The band gap of NaNO2 (Imm2) is to be brought to 2.037 eV, within 0.020 eV, by varying the pressure. Each run is a PBEsol calculation in VASP. The accessible settings are limited to 0, 2.5, 5 and 10 GPa.

A first run at 0 GPa yields 2.390 eV. An extreme setting was tried first, and its value is too high. The search therefore moves to the remaining side, starting with 5 GPa, which yields 2.208 eV. The last two runs give a linear estimate of about 9.7 GPa. At 10 GPa, the nearest available setting, the result is 2.045 eV. The target 2.037 eV is met within the tolerance, and the search ends.

The runs above, listed in the order in which they were carried out:

```
pressure (GPa)  band gap (eV)
0                       2.390
5                       2.208
10                      2.045
```